Question: at which biaxial strain in the (0001) plane does the band gap of AlGa3O6 (R3) reach 3.758 eV, within 0.030 eV? I answer it with SCAN calculations in VASP. The geometries come from an earlier relaxation with PBE. Runs are possible at -1, 0, +1 and +2 % only, so I have to work with those points.

Starting point: 0 %, giving 3.612 eV.

The value is below the target, but one point is not enough to know which way to go. At +1 % I get 3.437 eV.

Taking the last two points as a straight line puts the target at roughly -0.8 %, so I go to -1 %, the nearest setting. It gives 3.768 eV.

Close enough to 3.758 eV. I stop the search after three runs.